## Finding the strain along [0001] under uniaxial stress that gives MgCd3S4 (R3m) a chosen volume per atom

Which strain along [0001] under uniaxial stress gives MgCd3S4 (R3m) a volume per atom of 24.30 Å³, within 0.01 Å³? We find out by calculation with PBEsol in VASP 6.6.1. Runs are available only at 0, +0.8, +1.6 and +2.4 %.

We begin at 0 %. The result is 24.23 Å³. At this point the value is too low. A known fact helps here: stretching a crystal usually gives it more volume. It points the search toward +1.6 %. The value for +1.6 % is 24.37 Å³. A linear estimate from the last two runs points to about +0.80 %. The closest setting we can use is +0.8 %. The result there is 24.30 Å³. This meets the target within the tolerance. The search took three runs.

For reference, the next table gathers all of these runs in the order in which they were done.

| strain (%) | volume per atom (Å³) |
|---|---|
| 0 | 24.23 |
| 1.6 | 24.37 |
| 0.8 | 24.30 |